# Target longitudinal speed of sound among crystals that contain mercury

Among 14 crystals that contain mercury, we look for one with a longitudinal speed of sound of 4.2 km/s within 0.1 km/s. The longitudinal speed of sound is calculated for one candidate at a time with Stillinger-Weber in LAMMPS 22 Jul 2025. The table below gives the mean nearest-neighbour distance of each candidate. All values come from earlier calculations.

<table>
<tr><th>candidate</th><th>structure</th><th>mean nearest-neighbour distance (Å)</th></tr>
<tr><td>Zn2HgTeSe2</td><td>P3m1</td><td>2.51</td></tr>
<tr><td>Hg2SeS</td><td>Pmc2_1</td><td>2.56</td></tr>
<tr><td>Cd2HgS3</td><td>Imm2</td><td>2.53</td></tr>
<tr><td>Zn2CdHg3Te3S3</td><td>Cm</td><td>2.50</td></tr>
<tr><td>Zn3Hg3Se2S4</td><td>P3m1</td><td>2.43</td></tr>
<tr><td>Cd3Hg3Te2SeS3</td><td>P31m</td><td>2.58</td></tr>
<tr><td>CdHg2Se3</td><td>Cmc2_1</td><td>2.62</td></tr>
<tr><td>Zn3HgTe2S2</td><td>P3m1</td><td>2.46</td></tr>
<tr><td>Cd3Hg3TeS5</td><td>P3m1</td><td>2.55</td></tr>
<tr><td>Zn5CdHg2Se8</td><td>Pm</td><td>2.48</td></tr>
<tr><td>Zn3HgTe4</td><td>P3m1</td><td>2.66</td></tr>
<tr><td>HgCdTe2</td><td>P-4m2</td><td>2.80</td></tr>
<tr><td>HgSe</td><td>zinc blende</td><td>2.63</td></tr>
<tr><td>Cd3Hg3Te4Se2</td><td>P3m1</td><td>2.71</td></tr>
</table>

Earlier results are available for crystals that contain mercury. They show that the longitudinal speed of sound mostly falls as the mean nearest-neighbour distance rises, so a larger mean nearest-neighbour distance points to a lower longitudinal speed of sound. This guides the selection.

Candidate 1 is Zn2HgTeSe2. Its longitudinal speed of sound is 3.8 km/s. The value lies below the target. The next choice is Zn3Hg3Se2S4, with a smaller mean nearest-neighbour distance of 2.43 Å. It gives 4.2 km/s. The crystal therefore meets the target. No further candidates were examined.